Which of 11 crystals of space group C2 has an effective electron mass of 0.08 mₑ, within 0.02 mₑ? We calculate the effective electron mass one candidate at a time with LDA in CP2K 2026.2. The candidates and their band gap, as found in earlier calculations, are these:

```
candidate	band gap (eV)
ScInSi2O7	3.59
Ga4N3F3	1.35
MgZn2CdO4	0.80
Ca2SiGeSn2O10	3.27
Al3Ga2InSb4P2	0.31
Sc3InB2N6	0.66
Si3Ge3N8	3.42
GaAg2BSe2S2	1.10
Ca3Mg3N4	0.80
ScInGe2O7	3.01
Sc4N3F3	1.76
```

Earlier results for crystals of space group C2 point to a trend. A larger band gap mostly comes with a larger effective electron mass, so we pick candidates accordingly.

We start with Sc4N3F3. Its effective electron mass comes out as 1.88 mₑ. The last value is too high. A smaller band gap points to Al3Ga2InSb4P2, at 0.31 eV, which gives 0.07 mₑ. The result is close enough to 0.08 mₑ, so we have found the crystal we were after.